Selecting among crystals of space group Imm2 a crystal with a chosen Debye temperature

Here we search 14 crystals of space group Imm2 for one with a Debye temperature of 290 K, accepting a deviation of 5 K. The calculations, made one candidate at a time, use Stillinger-Weber in LAMMPS 22 Jul 2025.

The following table gives the mean nearest-neighbour distance for every candidate. These values were obtained in earlier calculations.

| candidate | mean nearest-neighbour distance (Å) |
|---|---|
| CdHg2Te3 | 2.7984 |
| Cd4HgTe4Se | 2.7333 |
| CdHg4S5 | 2.5327 |
| Hg5Te2Se2S | 2.6471 |
| CdHg2Se3 | 2.6251 |
| ZnCd2TeS2 | 2.5081 |
| Zn3TeSe2 | 2.4942 |
| Cd3SeS2 | 2.5420 |
| Zn3Cd2TeSe4 | 2.5318 |
| Hg5TeSeS3 | 2.5854 |
| Hg5Te4Se | 2.7329 |
| Zn4HgTeSe4 | 2.5044 |
| Zn4CdTe4Se | 2.5877 |
| Zn5TeSe3S | 2.4574 |

Earlier results for crystals of space group Imm2 show that those with a larger mean nearest-neighbour distance mostly have a lower Debye temperature. We use this trend to guide our choice.

For the first run we choose ZnCd2TeS2, and obtain 283 K.

The result lies below the target. We therefore turn to Zn3TeSe2, which has a smaller mean nearest-neighbour distance of 2.4942 Å, and obtain 283 K.

This is too low, so we next choose a crystal with a smaller mean nearest-neighbour distance: Zn5TeSe3S, whose mean nearest-neighbour distance is 2.4574 Å. It gives 289 K.

This crystal meets the target within the tolerance, which concludes the search.